## Identification of a crystal with a given formation energy from among crystals that contain zirconium

Among 12 crystals that contain zirconium, one is sought whose formation energy equals -1.344 eV/atom within 0.100 eV/atom. The candidates are calculated one after the other with SevenNet-0 in SevenNet. Earlier calculations give the following values of mean nearest-neighbour distance for the candidates.

```
candidate	mean nearest-neighbour distance (Å)
ZrHfAl6 (Cmcm)	2.8286
ZrTiPb2O6 (I4mm)	2.0535
Zr3Ni2PdSi3 (P3m1)	2.4829
BaZrRuPbO6 (P4mm)	2.1634
ZrHfCd2O6 (Fm-3m)	2.2240
BaSrZr2O6 (P4/mmm)	2.2789
Sr2ZrPbO6 (I4/m)	2.2222
Zr3HfN4 (C2/m)	2.2690
ZrTiPb2O6 (P4/mmm)	2.1698
Zr3HfS8 (R-3m)	2.6997
ThZr2O6 (P-31m)	2.1519
La2ZrCuS6 (Fm-3m)	2.5562
```

Earlier results for crystals that contain zirconium show that those with a larger mean nearest-neighbour distance mostly have a higher formation energy. This guides the choice of candidates.

For ZrHfAl6, the first candidate, the calculation gives -0.452 eV/atom.

The result lies above the target. The next choice is therefore La2ZrCuS6, whose mean nearest-neighbour distance of 2.5562 Å is smaller. Its result is -1.295 eV/atom.

This crystal therefore satisfies the condition, and the search ends after two runs.